InAu7O4 (C2/m): finding the biaxial strain in the (100) plane that gives the wanted density

I wanted the biaxial strain in the (100) plane at which InAu7O4 (C2/m) has a density of 11.150 g/cm³, to within 0.005 g/cm³. To find it, I ran PBE in the unnamed code. I have -2, -1, 0, +1 and +2 % to choose from when setting up runs, and nothing in between.

I began with -2 % and got 11.253 g/cm³. The result so far is too high. Since stretching a crystal usually lowers its density, I moved to -1 %, which gives 11.215 g/cm³.

By a straight line through the two latest results the target lies at about +0.7 %. At +1 %, the closest available, I get 11.162 g/cm³. Not far enough yet, so the next run is further along at +2 %, which gives 11.148 g/cm³. That is within the tolerance, so the search ends here.